### The band gap of crystals that contain aluminium and the selection of a candidate

Which of 8 crystals that contain aluminium has a band gap of 0.6 eV, within 0.1 eV, is settled here by calculating the candidates one after another with optB86b-vdW in VASP. Structural relaxation had already been done with rev-vdW-DF2, and the calculations use those structures.

Already known for all candidates, the mean atomic mass is collected in the table below.

| candidate | structure | mean atomic mass (u) |
|---|---|---|
| AlBP2 | Pmm2 | 24.9 |
| AlB2N3 | Cm | 15.1 |
| Al4GeC2 | R3m | 29.2 |
| AlBAs2 | Pmm2 | 46.9 |
| AlB3As2N2 | Pmm2 | 29.7 |
| AlB2P3 | Cmcm | 23.6 |
| AlBN2 | Pmm2 | 16.5 |
| AlBN2 | P-3m1 | 16.5 |

The choice of the next candidate draws on earlier results for crystals that contain aluminium: there, a higher mean atomic mass mostly accompanies a smaller band gap. A first calculation for AlBN2 (Pmm2) yields 2.7 eV. Too high a result points to a higher mean atomic mass, and AlB3As2N2, at 29.7 u, is calculated next, yielding 0.4 eV. Drawing a straight line through the last two results places the target near a mean atomic mass of 28.6 u. The closest remaining candidate is Al4GeC2, with 29.2 u, which yields 0.0 eV. Against the rule of thumb, Al4GeC2 lands further from the target, which shows that mean atomic mass alone does not decide the outcome. The search goes on. Next comes AlB2P3, chosen for its lower mean atomic mass of 23.6 u because the last result was too low, and it yields 0.6 eV. With this result inside the tolerance, the search among crystals ends after four runs.